Here I determine, with PW91 calculations in VASP 6.6.1, the pressure at which SiC (zinc blende) has a maximum zone-centre phonon frequency without LO shift of 813.77 cm⁻¹ within 2.00 cm⁻¹. I could only run the calculations at 0, 2.5, 5, 7.5 and 10 GPa.

I start at 0 GPa, which gives 774.39 cm⁻¹. The first run uses the setting at one end of the range and gives a value that is too low. Only settings on one side remain, so 5 GPa comes next. It gives 794.13 cm⁻¹. A straight line through the last two runs reaches the target at about 10.0 GPa. The nearest available setting is 10 GPa, which gives 812.76 cm⁻¹. That is close enough to 813.77 cm⁻¹: 10 GPa gives 812.76 cm⁻¹. I needed three runs.